The aim is a density of 4.304 g/cm³ for Mg2SiSnN4 (I-4), within 0.005 g/cm³, and the setting to vary is the biaxial strain in the (001) plane. Each run is a PBEsol calculation in VASP. For this question I work with the settings -2, -1, 0, +1 and +2 % only, because those are the ones at which a run can be done.

At 0 % I obtain 4.277 g/cm³. So far the result is too low, and I know that stretching a crystal usually lowers its density. That points me to -1 %. It gives 4.304 g/cm³. This is close enough to the target of 4.304 g/cm³, and the search ends after two runs.